At which biaxial strain in the (110) plane does the minimum direct gap of SiGe (zinc blende) come to 1.08 eV, within 0.03 eV? We answer this with calculations using PBEsol in FLEUR. We take the crystal structures as relaxed with r2SCAN and do not relax them again. We restrict the calculations to the settings -1, 0, +1 and +2 %, since the setup admits no others.

Starting at -1 %, we find 1.70 eV. With the first setting at the edge of the range and its value too high, the search has only one direction to go. It proceeds to 0 %, which gives 1.62 eV. We keep the direction and extend it to +1 %. The result is 1.36 eV. A straight line through the two latest runs points to about +2.1 %. The closest available setting, +2 %, returns 1.09 eV. This is close enough to the target of 1.08 eV, and the protocol ends after four runs.